The question is at which strain along [100] under uniaxial stress the minimum direct gap of Si2N2O (Cmc2_1) comes to 4.892 eV, within 0.020 eV. The runs use BLYP+D3 in SIESTA. The structures used here come from a relaxation with PBE. That step came first. Only the settings -2, -1, 0, +1 and +2 % can be computed.

The search starts at 0 %. The result is 5.095 eV. Above the target. One point gives no direction. Second run at +1 %: 5.000 eV. A straight line through the last two runs reaches the target at about +2.1 %. The nearest available setting is +2 %. It gives 4.892 eV. At +2 %, the result is 4.892 eV. The target is met after three runs.